## Finding a target maximum zone-centre phonon frequency without LO shift among crystals of three elements

The target is a maximum zone-centre phonon frequency without LO shift of 661.96 cm⁻¹, with a tolerance of 30.00 cm⁻¹, among 13 crystals of three elements. Each candidate is calculated separately with MACE-MPA-0+D3(BJ) in MACE.

Earlier calculations give the bulk modulus for every candidate, listed below.

| candidate | bulk modulus (GPa) |
|---|---|
| Ga4N3Cl3 (Cm) | 35.43 |
| Ge3Sn3N8 (Imm2) | 202.17 |
| Ti3VO8 (Cm) | 162.87 |
| Cd4HgSe5 (Cm) | 43.57 |
| Bi2TeSe (P3m1) | 42.93 |
| Li7Au2N3 (R-3m) | 83.47 |
| In3AsP2 (P6_3mc) | 64.77 |
| TiSn4S10 (P-3m1) | 44.59 |
| LiBiBr4 (C2/m) | 13.03 |
| Zr3Si3N8 (P-6) | 114.20 |
| LuTaO4 (I-4m2) | 175.03 |
| GeBiTe3 (R-3) | 33.02 |
| YInO3 (R32) | 149.51 |

For crystals of three elements, earlier results link a higher bulk modulus to a higher maximum zone-centre phonon frequency without LO shift in most cases. This is used to pick the next candidate. For Bi2TeSe, the first candidate, the result is 167.19 cm⁻¹. To bring the value up, the next candidate has a higher bulk modulus: LuTaO4 (175.03 GPa). The result is 678.82 cm⁻¹. That is within the tolerance, so this crystal is the one being looked for.